We searched 9 crystals of space group P4/mmm for a Young's modulus of 81.17 GPa (tolerance 8.00 GPa), calculating one candidate after another with PBE in VASP 6.6.1. The table gives the mean nearest-neighbour distance of each candidate, taken from earlier calculations.

| candidate | mean nearest-neighbour distance (Å) |
|---|---|
| La2ZnAu | 3.2684 |
| LuInN2 | 2.3676 |
| GePbSe2 | 2.9897 |
| Ca6AsPCl6 | 2.8584 |
| TiTaCN | 2.1863 |
| Zn2CuAg | 2.6212 |
| Ba2TiNbO6 | 2.1976 |
| KLaSn2O6 | 2.2110 |
| SrZr2SnO6 | 2.2566 |

The choice is guided by earlier results for crystals of space group P4/mmm: in these, a larger mean nearest-neighbour distance usually comes with a lower Young's modulus. The first candidate is TiTaCN, with a Young's modulus of 478.35 GPa. Above the target, hence a larger mean nearest-neighbour distance: La2ZnAu, with 3.2684 Å, gives 56.15 GPa. Since the value falls short, we chose Ca6AsPCl6, with a smaller mean nearest-neighbour distance of 2.8584 Å, and obtained 63.97 GPa. The result is below the target, so we moved to Zn2CuAg, whose mean nearest-neighbour distance is smaller at 2.6212 Å. It gives 76.27 GPa. So this is the one, and the search is complete after four runs.